## Finding the biaxial strain in the (001) plane that gives In4P3N (P-43m) the wanted volume per atom

At which biaxial strain in the (001) plane does the volume per atom of In4P3N (P-43m) reach 23.9 Å³, within 0.1 Å³? Calculations with GFN1-xTB in tblite are used to find out. Calculations are available only at -1.6, -0.8, 0, +0.8 and +1.6 %.

The first run, at 0 %, gives 24.2 Å³. So far the result is too high. It is known that stretching a crystal usually gives it more volume. The search therefore moves to -0.8 %, which gives 24.1 Å³. A straight line through the last two runs reaches the target at about -2.40 %. The nearest available setting is -1.6 %, which gives 23.9 Å³. The result of 23.9 Å³ at -1.6 % lies within the tolerance. The search ends after three runs.